Among 10 crystals that contain thallium, a crystal with a net spin moment per atom of 0.103 μB, within 0.010 μB, is sought. Each candidate is calculated in turn with PBEsol using Quantum ESPRESSO 7.5.

Earlier calculations give the following values of density of states near the Fermi level for the candidates.

| candidate | DOS within 0.2 eV of the Fermi level (states/eV per atom) |
|---|---|
| Cr3TlB4 (Pmmm) | 0.638 |
| TlFeNiS2 (I-4m2) | 0.570 |
| Cs2MnTlCl6 (Fm-3m) | 0.222 |
| VTl2CS (P-6m2) | 0.584 |
| Tl2OsBr3Cl3 (Fmm2) | 0.491 |
| VTlAgF6 (F-43m) | 0.915 |
| CrTlTe2 (P4/mmm) | 0.466 |
| Cs2MnTlF6 (Fm-3m) | 0.346 |
| TlCo2Se2 (I4/mmm) | 0.716 |
| Mn2TlS2 (I4/mmm) | 0.825 |

Among crystals that contain thallium, those with a higher density of states near the Fermi level have mostly had a smaller net spin moment per atom in earlier results, and the search uses this as a guide.

The first candidate is Tl2OsBr3Cl3, with a calculated net spin moment per atom of 0.222 μB. The result is too high. The next candidate, VTl2CS, has a higher density of states near the Fermi level (0.584 states/eV per atom) and gives 0.165 μB. Drawing a straight line through the two latest results gives a density of states near the Fermi level of roughly 0.685 states/eV per atom. Among the candidates left, TlCo2Se2 (0.716 states/eV per atom) is closest and gives 0.355 μB. Against the rule of thumb, TlCo2Se2 moved the result away from the target. The density of states near the Fermi level is therefore not the only factor, and the search goes on. With the result too high, the search turns to a higher density of states near the Fermi level. VTlAgF6, with 0.915 states/eV per atom, gives 0.111 μB. The search ends here, since this crystal meets the target within the tolerance.